I want to find the volume per atom at which the band gap of SrTe (rock salt) reaches 1.60 eV, within 0.01 eV, using PBE+D3(BJ) calculations in VASP. I can only run the calculations at 34.487, 34.811, 35.537, 36.262 and 37.712 Å³.

The first run, at 36.262 Å³, gives 1.64 eV. Above target. One run is not enough to choose a direction, so next is 34.811 Å³, giving 1.53 eV.

The linear estimate from the last two runs is about 35.73 Å³. I used 35.537 Å³, the closest setting, and got 1.59 eV. That matches 1.60 eV within tolerance. Done.